Which pressure gives Ca2N (R-3m) the lattice parameter c we want?

Using PBE in VASP 6.6.1, we search for the pressure at which the lattice parameter c of Ca2N (R-3m) equals 19.294 Å within 0.050 Å. The available runs cover 0, 1.5, 3 and 4.5 GPa, and no other settings.

The first run, at 1.5 GPa, gives 18.821 Å. We move to 0 GPa, since the value so far is too low and pressure usually shortens the lattice parameters. This run gives 19.259 Å. That meets the target of 19.294 Å within the tolerance, and the search ends.